**Finding which of the crystals that contain tin reach a wanted maximum zone-centre phonon frequency without LO shift**

A maximum zone-centre phonon frequency without LO shift of 219 cm⁻¹, within 20 cm⁻¹, is the target. The 10 candidates are crystals that contain tin, and each is calculated individually with PBE in the unnamed plane-wave code. The volume per atom of each candidate is known from earlier calculations. The following table lists these values.

```
candidate   structure  volume per atom (Å³)
Zn2GeSnN4          Pc                  12.8
SrHf2SnO6        Pmm2                  14.5
Ti3Sn3N8          P-6                  15.6
Ba4CdHgSn2       R-3m                  38.2
InSn        NiAs type                  30.0
Na2CoSnO4        C2/m                  11.8
MgCdSn2O6          R3                  12.6
Hf2SnC       P6_3/mmc                  17.5
Cu2ZnSnSe4      I-42m                  23.9
Si2Ge2Sn          R3m                  24.7
```

Earlier results for crystals that contain tin point to a relation between volume per atom and maximum zone-centre phonon frequency without LO shift. A larger volume per atom mostly comes with a lower maximum zone-centre phonon frequency without LO shift. The search is guided by this relation. The first calculation is for InSn. It yields a maximum zone-centre phonon frequency without LO shift of 116 cm⁻¹. A result that is too low calls for a smaller volume per atom. The candidate Cu2ZnSnSe4 has 23.9 Å³. It yields 213 cm⁻¹. This crystal is therefore the one that was sought.